At which share of N replaced by As does the lattice parameter c of GaN (wurtzite) reach 6.2326 Å, within 0.0500 Å? To answer this, calculations with PBEsol in VASP 6.6.1 are run at several settings. Runs can be made at 0, 16.7, 66.7, 83.3 and 100 %, but not at values in between or beyond these.

Starting at 66.7 %, we obtain 6.0549 Å. So far the value is below the target. To learn which way to go, we make a second run at 16.7 %, and it returns 5.3944 Å. If the last two results are joined by a straight line, the target falls at about 80 %. The closest setting on offer is 83.3 %, which gives 6.3284 Å. Between the neighbouring settings 66.7 % and 83.3 % the result passes the target of 6.2326 Å, but neither of them lands within the tolerance. The search therefore stops here, with 83.3 % as the closest setting at 6.3284 Å. Drawing a straight line between the two results, one would expect to hit the target at about 77 %.

For reference, every run discussed so far is collected in the following table, in the order in which it was carried out.

| share replaced (%) | c (Å) |
|---|---|
| 66.7 | 6.0549 |
| 16.7 | 5.3944 |
| 83.3 | 6.3284 |